**Setting the biaxial strain in the (001) plane to reach a chosen minimum optical phonon frequency in AmO2 (fluorite)**

The aim is to find the biaxial strain in the (001) plane that gives AmO2 (fluorite) a minimum optical phonon frequency of 312.9 cm⁻¹, to within 1.0 cm⁻¹. We run calculations with PBEsol in the unnamed plane-wave code to find it. The runs are limited to 0, +0.75, +1.5 and +2.25 %.

We begin with a run at +1.5 %. It gives 320.9 cm⁻¹.

The result is too high. One run is not enough to show the direction. So we also run at +0.75 %, which gives 328.9 cm⁻¹.

A linear estimate from the last two runs gives about +2.25 %. The closest setting we have is +2.25 %. The run there gives 312.6 cm⁻¹.

This result is within the tolerance. The search took three runs in total.